Which of 15 crystals of space group Pm-3m has an elastic constant C11 of 533.91 GPa, within 20.00 GPa? The elastic constant C11 is calculated with PBEsol in VASP, one candidate at a time.

The table below lists the volume per atom of every candidate, taken from earlier calculations.

| candidate | volume per atom (Å³) |
|---|---|
| ScCo3C | 10.64 |
| Sc3AlO | 16.37 |
| Sr3BiN | 27.79 |
| Y3InO | 21.01 |
| K3BrO | 27.71 |
| NbV3C4 | 9.41 |
| Ti3AlN4 | 9.14 |
| Na3AuO | 18.82 |
| LuSc3N | 18.91 |
| Na3SbTe4 | 29.57 |
| Lu3InN | 19.68 |
| Sc3InO | 17.00 |
| Li3AuO | 11.92 |
| Sc3GaO | 15.98 |
| CeIr3B | 15.04 |

To pick the next candidate, we use a trend seen in earlier results for crystals of space group Pm-3m: a larger volume per atom mostly comes with a lower elastic constant C11. First, Li3AuO is calculated, giving 93.98 GPa. With the value below the target, Ti3AlN4 is chosen for its smaller volume per atom of 9.14 Å³. It yields 547.41 GPa. The search among the candidates therefore ends with this crystal, whose result lies within the tolerance.